### Finding a crystal with a given maximum zone-centre phonon frequency without LO shift among crystals of four elements

We look for a crystal with a maximum zone-centre phonon frequency without LO shift of 643 cm⁻¹, allowing 20 cm⁻¹. There are 12 candidates, all crystals of four elements. The calculations use GFN1-xTB in tblite 0.8.0, one candidate at a time.

The table below gives the bulk modulus for each candidate. The values come from earlier calculations.

| candidate | structure | bulk modulus (GPa) |
|---|---|---|
| AlGa4As4P | R3m | 59.15 |
| Zr2HfWS8 | C2/m | 24.25 |
| In4As2PN | I-4 | 60.31 |
| HfSi4GeN8 | F-43m | 193.36 |
| Al8GaInP10 | Cm | 69.45 |
| Ga8GeSnO16 | P-1 | 108.89 |
| Si3Ge2PbC2 | Cmm2 | 105.01 |
| Al3BAs2P2 | Pmm2 | 83.57 |
| In4AsP2N | R3m | 60.62 |
| Al3Ga3P5N | Pmm2 | 72.03 |
| AlIn4AsP4 | Imm2 | 66.32 |
| AlGa2BiP4 | Pm | 57.05 |

For crystals of four elements, those with a higher bulk modulus mostly have a higher maximum zone-centre phonon frequency without LO shift. This guides the choice.

HfSi4GeN8 is calculated first. Its maximum zone-centre phonon frequency without LO shift is 868 cm⁻¹.

Too high. Next is Ga8GeSnO16, whose bulk modulus is lower (108.89 GPa). The result is 639 cm⁻¹.

So this is the crystal we wanted. It meets 643 cm⁻¹.